At what share of Cd replaced by Hg does the Debye temperature of CdTe (zinc blende) reach 145 K, to within 2 K? This question is addressed here by calculations with PET-OMAD-S in UPET. The set of settings at which calculations were possible is limited to 0, 25, 50, 75 and 100 %.

Calculated at 100 %, the value is 109 K. A value that is too low at an extreme setting leaves only one direction open. Accordingly, 50 % was examined next, and it gave 132 K. On a linear estimate from the last two points, the target should be reached at roughly 22 %. At 25 %, the nearest setting available, the calculation gives 145 K. The target is thus reached within the tolerance, and the search ends here.